For C (diamond), the thickness of a hydrogen-capped film with (111) faces giving an ionisation energy of 3.97 eV within 0.03 eV is located by calculations with rev-vdW-DF2 in VASP 6.6.1. Runs can be performed at 4.1, 8.2, 12.3 and 16.4 Å, and at no other setting.

A first calculation at 16.4 Å gives 3.78 eV.

The first run used the extreme setting at one end of the available range, and its value was already too low. Only settings on one side of it could therefore raise the value, and the next run used 8.2 Å, which gave 3.98 eV. With 3.98 eV at 8.2 Å, the target of 3.97 eV is met. In total, two runs were made.